This search varies the biaxial strain in the (001) plane for ZrAs (rock salt) until its mean nearest-neighbour distance comes within 0.001 Å of 2.725 Å. Each run uses PBE in CP2K. Runs are possible only at 0, +0.5, +1 and +1.5 %.

The first try uses 0 % and yields 2.736 Å. The first run sits at an end of the available range, and its value is too high. This leaves settings on one side only. The next run uses +1 % and gives 2.729 Å.

The linear estimate from the last two runs is about +1.57 %. We run at +1.5 %, the closest available setting, and get 2.725 Å. The result is close enough to the target of 2.725 Å. The search stops here.